The aim of this experiment is to find the biaxial strain in the (0001) plane at which TaS2 (R3m) has a density of 6.969 g/cm³, with a tolerance of 0.020 g/cm³. The runs use rev-vdW-DF2 in CP2K. We can perform runs at -2, -1, 0, +1 and +2 %, but at no other settings.

Run 1 is made at −1 %. It gives 7.203 g/cm³.

The value so far is too high. Since stretching a crystal usually lowers its density, the next run moves to +1 %, which gives 6.965 g/cm³.

With this the target of 6.969 g/cm³ is met within the tolerance, and the search is complete.